This search targets a mean nearest-neighbour distance of 1.8702 Å (within 0.0010 Å) for WMoO6 (P4/mmm), varying the pressure. All runs use LDA in the unnamed plane-wave code. Runs can be performed at 0, 3, 6 and 12 GPa, but not at any intermediate setting.

A first run at 0 GPa gives 1.8842 Å. The result so far is too high. Since pressure usually brings the atoms closer together, we move to 3 GPa, which gives 1.8767 Å. A straight line through the last two runs reaches the target at about 5.6 GPa. The nearest available setting, 6 GPa, gives 1.8696 Å. That result meets the target of 1.8702 Å within the tolerance, and we stop after three runs.